Which share of N replaced by P yields a lattice parameter c of 4.694 Å (within 0.050 Å) for AlBN2 (P-4m2)? We answer with PET-OMat-S calculations in UPET 0.3.1. Runs are possible at 0, 25, 50, 75 and 100 %, and at no other setting.

At 100 %, the first calculation yields 5.233 Å. We start at the end of the available settings, and the value comes out too high. The remaining settings all lie on one side, so we take 50 % next and find 4.676 Å.

That is close enough to the target 4.694 Å, and the search ends. It takes two runs in total. Interpolation between the runs puts exactly 4.694 Å at about 51.6 %.